Matching a wanted band gap within crystals that contain oxygen

Which of 8 crystals that contain oxygen has a band gap of 7.438 eV, within 0.200 eV? The band gap is calculated with r2SCAN0 in VASP 6.6.1, one candidate at a time. The geometries come from an earlier relaxation with PBEsol. The known mean atomic mass of the candidates is as follows.

| candidate | structure | mean atomic mass (u) |
|---|---|---|
| LiScO2 | I4_1/amd | 20.97 |
| LaYAl2O6 | R32 | 37.78 |
| GaIn3O6 | R3 | 51.02 |
| ScAgO2 | I4_1/amd | 46.21 |
| AlPO4 | I-4 | 20.33 |
| HfTiGe2O8 | C2/m | 41.63 |
| MgSnO2 | P2_1/m | 43.75 |
| ScAl3O6 | R3 | 22.19 |

In earlier results for crystals that contain oxygen, the mean atomic mass and the band gap mostly move in opposite directions. A higher mean atomic mass thus points to a smaller band gap. This guides the choice. First comes AlPO4. Its result is 8.663 eV. This is too high. So a crystal with a higher mean atomic mass is next: ScAl3O6, with a mean atomic mass of 22.19 u. It gives 8.383 eV. The result is too high. We turn to a higher mean atomic mass and choose LaYAl2O6 (37.78 u). It yields 7.441 eV. This is the crystal that was looked for. The search took three runs.